Goal: find the share of Ge replaced by Si that brings the band gap of Ge3N4 (I-43d) to 4.196 eV, give or take 0.100 eV. Method: r2SCAN+rVV10, code: VASP 6.6.1. Before these calculations, all structures had been relaxed with PBEsol. Only 0, 16.7, 50, 83.3 and 100 % are available as settings for a run.

Our first setting is 50 %. It gives 3.537 eV. Below target. To learn which way the value moves, we run at 0 % as well and obtain 2.440 eV.

Fitting a straight line to the last two runs gives an estimate of about 80 %. We take 83.3 %, as close as we can get, and obtain 4.239 eV. That meets the target of 4.196 eV within the tolerance, so no further runs are needed.